For Sb2TeSe2 (R3m), the aim is a maximum zone-centre phonon frequency without LO shift of 198.45 cm⁻¹ within 0.80 cm⁻¹, reached by varying the biaxial strain in the (0001) plane. The runs use PBE+D3(BJ) in CP2K. Calculations are available only at the settings -2, -1, 0, +1 and +2 %.

The opening run is made at -1 % and gives 195.13 cm⁻¹.

This value is too low, and a single run does not show which direction to take, so a second run is made at 0 %. It gives 191.22 cm⁻¹.

Following a straight line through the two latest results leads to about -1.8 %. The nearest setting, -2 %, produces 199.00 cm⁻¹.

This value lies within the tolerance of the target, so the search stops here.